# GaN (wurtzite): strain along [0001] under uniaxial stress needed for a given volume per atom

Target: volume per atom of 11.68 Å³ for GaN (wurtzite), within 0.02 Å³. Setting to vary: strain along [0001] under uniaxial stress. Calculations with PBE in VASP. The available settings are -2, -1, 0, +1 and +2 %. Nothing in between can be run.

First calculation at +2 % gives 11.92 Å³.

+1 % is next, because stretching a crystal usually gives it more volume and the value so far is too high. It gives 11.84 Å³.

A line through the last two points hits the target near -1.0 %. Closest option is -1 %. Got 11.69 Å³.

11.69 Å³ at -1 %. Close enough to 11.68 Å³. Search finished after three runs.